At which biaxial strain in the (001) plane does the volume per atom of La2Ti3ZnO10 (I-4m2) come to 12.74 Å³, within 0.01 Å³? We answer this with SevenNet-l3i5 calculations in SevenNet. Calculations are only available at the following settings: -0.5, 0, +0.5 and +1 %.

To begin with, we calculate at -0.5 % and get 12.64 Å³. With the value too low at this point, the physics helps: stretching a crystal usually gives it more volume. Following that, the next setting is 0 %, which gave 12.67 Å³. From a straight line through the two latest points, the target should lie near +1.17 %. At +1 %, the nearest available setting, we get 12.74 Å³. We have our answer: +1 %, with a result of 12.74 Å³. That took three runs.

Below is the full list of runs described so far, in the order in which they were made.

```
strain (%)  volume per atom (Å³)
-0.5                       12.64
0                          12.67
1                          12.74
```